Among 8 crystals of space group I4/m that contain tellurium, we look for one with a density of 6.26 g/cm³ ± 0.07 g/cm³. Candidates are calculated one by one with LDA in CP2K 2026.2.

Known values of mean atomic mass for all candidates:

| candidate | mean atomic mass (u) |
|---|---|
| Cd5TeS4 | 82 |
| In2Te5 | 124 |
| Pb5TeS4 | 129 |
| Mg5TeS4 | 38 |
| Tl2Te5 | 150 |
| Ga2Te5 | 111 |
| B2Te5 | 94 |
| Sn5TeS4 | 85 |

Among crystals of space group I4/m that contain tellurium, a higher mean atomic mass has mostly gone with a higher density in earlier results, and the search uses this.

1. The first candidate is Mg5TeS4, with a density of 3.30 g/cm³.
2. The value is too low. Moving to a higher mean atomic mass, we take Ga2Te5, whose mean atomic mass is 111 u, and obtain 6.16 g/cm³.
3. Drawing a straight line through the last two points gives a mean atomic mass of about 114 u for the target. In2Te5, with 124 u, is the nearest remaining candidate and gives 6.27 g/cm³.

This crystal is the one that was looked for, so the search ends after three runs.